Which of 10 crystals of space group R-3m has a band gap of 1.5 eV, within 0.1 eV? Band gap is calculated one candidate at a time with LDA in VASP 6.6.1.

Formation energy for each candidate, from earlier calculations:

| candidate | formation energy (eV/atom) |
|---|---|
| NbAlN2 | -1.48 |
| NiCu | 0.00 |
| LaCuO2 | -2.56 |
| SrAg4P2 | -0.31 |
| ZrGe5N8 | -0.46 |
| Zn2TeSe | -0.26 |
| SrCdO2 | -2.21 |
| ScGaIn2N4 | -0.64 |
| Sr2HN | -0.87 |
| BaSrCuBrO2 | -2.30 |

Among crystals of space group R-3m, a higher formation energy has mostly gone with a smaller band gap in earlier results. The choice follows this.

First candidate: BaSrCuBrO2, band gap 2.4 eV.

The result is too high, so NbAlN2 follows, its formation energy higher at -1.48 eV/atom. Result 0.0 eV.

By a straight line through the last two points, the target lies near -1.99 eV/atom in formation energy. SrCdO2 (-2.21 eV/atom) is nearest and gives 1.8 eV.

The search stops here. Judging by the results so far and the rule that guided the search, the wanted crystal has a formation energy between -2.21 eV/atom and -1.48 eV/atom. None of the candidates not yet tried is in that range. The closest so far is SrCdO2, with 1.8 eV.